Looking through films with (10-10) faces that contain sulfur for a given ionisation energy

Among 11 films with (10-10) faces that contain sulfur, which one reaches an ionisation energy of 5.5 eV, to within 0.1 eV? Candidates are calculated one by one with HSE06 in VASP. Structural relaxation was done beforehand with PBEsol. The following table shows the band gap of the candidates, as obtained in earlier calculations.

```
candidate	crystal structure	film	band gap (eV)
CdS(10-10)	wurtzite	14.3 Å	2.414
Pb6SeS5(10-10)	P-3m1	7.3 Å	1.504
Cd3Se2S(10-10)	–	11 Å, S at the surface	2.238
Al2S3(10-10)	R-3c	7.0 Å	3.234
Zn3Se2S(10-10)	–	10 Å, S at the surface	3.062
Sn2PbSe2S(10-10)	P-3m1	14.5 Å	0.553
Sn3Se2S(10-10)	P-3m1	10.8 Å	0.530
ZnS(10-10)	–	10 Å, S at the surface	3.534
Zn3TeS2(10-10)	–	10 Å, Te at the surface	1.772
Cd4Se3S(10-10)	–	15 Å, S at the surface	2.076
HgS(10-10)	P3_221	8.3 Å	1.978
```

Among films with (10-10) faces that contain sulfur, the band gap and the ionisation energy have mostly risen together in earlier results: where the band gap is larger, the ionisation energy is usually higher. The search uses this as a guide.

First candidate: Zn3Se2S(10-10), with an ionisation energy of 6.5 eV.

Above target. The next choice is HgS(10-10), with a smaller band gap of 1.978 eV, giving 6.3 eV.

Since the value is too high, a smaller band gap is needed. Pb6SeS5(10-10) has 1.504 eV and gives 5.5 eV.

This is the crystal that was looked for, so the search ends here.